Among 17 films with (110) faces, a crystal with an ionisation energy of 9.05 eV, within 0.20 eV, is sought. Candidates are calculated one after the other with HSE06 in VASP 6.6.1. Prior to these calculations, all structures were relaxed with r2SCAN. Values of band gap from earlier calculations are given below for each candidate.

| candidate | crystal structure | film | band gap (eV) |
|---|---|---|---|
| InCuSe2(110) | I-42d | 4.1 Å | 2.258 |
| TlCuSe2(110) | I-42d | 8.3 Å | 0.732 |
| InAs(110) | zinc blende | 10.7 Å | 1.284 |
| YScInN3(110) | I4mm | 9.4 Å | 1.801 |
| ScAsO4(110) | I4_1/amd | 7.1 Å | 5.216 |
| NbN(110) | I4_1md | 7.1 Å | 0.544 |
| LaVO4(110) | I4_1/amd | 7.9 Å | 4.421 |
| BSi2As(110) | I-42d | 3.6 Å | 0.729 |
| CuCl(110) | zinc blende | 9.4 Å | 2.741 |
| HgTe(110) | zinc blende | 6.9 Å | 1.373 |
| ThPdSn(110) | half-Heusler | 14.2 Å | 0.338 |
| InAgSe2(110) | I-42d | 6.4 Å | 2.283 |
| AlN(110) | rock salt | 15.7 Å | 2.476 |
| PbSe(110) | rock salt | 13.2 Å | 1.515 |
| In2SbAs(110) | I-42d | 8.9 Å | 1.362 |
| AlSb(110) | zinc blende | 10.9 Å | 1.164 |
| TiO2(110) | rutile | 13.0 Å | 3.563 |

Among films with (110) faces, a larger band gap has mostly been found together with a higher ionisation energy in earlier results. The choice of the next candidate is guided by this.

A first calculation was made for PbSe(110), giving 5.02 eV. The value is too low. The search moves to a larger band gap. For LaVO4(110), with 4.421 eV, the result is 8.11 eV. Since the result was too low, ScAsO4(110) was chosen next for its larger band gap of 5.216 eV. A value of 9.01 eV was obtained. This crystal is therefore taken to be the one sought, and the search is concluded after three runs.